### Control of the mean nearest-neighbour distance of FeCo3Ni3Pt (P-4m2) through the strain along [001] under uniaxial stress

We sought the strain along [001] under uniaxial stress at which the mean nearest-neighbour distance of FeCo3Ni3Pt (P-4m2) reaches 2.4968 Å, within 0.0005 Å. The mean nearest-neighbour distance was calculated with EAM in LAMMPS. Only -0.8, 0, +0.8 and +1.6 % are available as settings for the runs.

At +1.6 %, the result is 2.5011 Å.

The current result is too high. Because stretching a crystal usually moves its atoms apart, the search moved to +0.8 %, which gave 2.4988 Å.

A straight line through the last two runs reaches the target at about +0.10 %. The nearest available setting is 0 %, which gives 2.4967 Å.

The result is close enough to 2.4968 Å, so no further runs were needed.